The task is to find, among 13 crystals that contain scandium, a crystal whose band gap is 0.88 eV, allowing a deviation of 0.10 eV. We calculate the candidates one after another with PBE in VASP. Before these calculations were made, the structures were relaxed with PBEsol.

We already know the mean atomic mass of all candidates. It is listed below.

| candidate | mean atomic mass (u) |
|---|---|
| La2ScBiO6 (P4/mmm) | 62.8 |
| YSc2InN4 (Pmm2) | 43.7 |
| ScAs (rock salt) | 59.9 |
| LaSc2S4Br (P4/mmm) | 54.6 |
| ScGaN2 (C2/m) | 35.7 |
| SrScCuS3 (Cmcm) | 48.7 |
| Y3ScGa4In4N12 (P3m1) | 50.7 |
| YScNb2O8 (P2) | 37.3 |
| Sc2AlIn2N5 (Cm) | 41.7 |
| ScNbFeRu (P4mm) | 73.7 |
| ScVMnCo (P4mm) | 52.4 |
| Sr2ScTaO6 (C2/c) | 49.7 |
| ScInO3 (P6_3/mmc) | 41.6 |

To choose among the candidates, we can draw on earlier results for crystals that contain scandium. In these, crystals with a higher mean atomic mass mostly have a smaller band gap.

The first candidate is ScInO3, with a calculated band gap of 2.44 eV. Because this is too high, the next run is for ScVMnCo, a crystal with a higher mean atomic mass (52.4 u). It yields 0.00 eV. A straight line through the last two results places the target at a mean atomic mass of about 48.5 u. Of the remaining candidates, SrScCuS3 comes nearest, with 48.7 u, and it gives 0.88 eV. This crystal therefore meets the target of 0.88 eV, and the search is complete. It took three runs.